Which of these 14 crystals that contain zinc has a minimum direct gap of 1.04 eV, within 0.10 eV? We find out by running HSE06@PBE in GPAW 26.7.0 on one candidate at a time. Before these calculations, we relax the crystal structures with a different method, PBE. We start with what we have, the mean atomic mass of every candidate:

```
candidate     structure  mean atomic mass (u)
MgZnO2         I4_1/amd                    30
ZnSnO2              R3m                    54
ZnHgSeS            P3m1                    94
ZnCl2             I-42d                    45
Zn4Se3O           P-43m                    64
ZnPbSe2            P3m1                   108
MgZn2HgSe4         Pmm2                    84
HfZnP2              R3m                    76
ZrZn4Si2GeN8         P1                    37
Zn3As2O8           C2/c                    36
ZnWO4              P2/c                    52
ZnAlInO4           Imma                    39
Ta2Zn2O7          Fd-3m                    55
Mg3Zn3Cd2O8        P3m1                    39
```

Here the mean atomic mass helps us. For crystals that contain zinc, earlier results show that a higher mean atomic mass mostly means a smaller minimum direct gap, so we pick candidates accordingly. First up is MgZnO2. It comes out at 4.39 eV. The result is above the target, so we go for a higher mean atomic mass. With MgZn2HgSe4, at 84 u, we get 1.53 eV. The linear estimate from our last two results points to a mean atomic mass of about 93 u. We take ZnHgSeS, nearest at 94 u, and get 1.10 eV. This crystal meets 1.04 eV, and we need to look no further.